**Setting share of Ga replaced by Al so that Ga6SbAs3P2 (Cm) has the wanted band gap**

The aim is to find the share of Ga replaced by Al at which Ga6SbAs3P2 (Cm) has a band gap of 0.973 eV, to within 0.030 eV. The runs use LDA in GPAW 26.7.0. The geometries were taken from an earlier relaxation with r2SCAN. Only the settings 33.3, 50, 83.3 and 100 % are available, so the search is limited to these values.

The search opens with a run at 33.3 %, which gives 0.384 eV. The value from the first run, made at the extreme setting, is too low. With only one direction left, we take 50 % next. The result is 0.679 eV. We keep going in the same direction, to 83.3 %, since the last step did not go far enough. The result is 0.883 eV. From the last two runs, a linear estimate points to 98 %. Rounding to the nearest available setting, we run at 100 % and obtain 1.034 eV. Between the neighbouring settings 83.3 % and 100 % lies the target of 0.973 eV, and neither result is within the tolerance. The nearest is 100 %, at 1.034 eV. Linear interpolation between the two results places the target at roughly 93 %.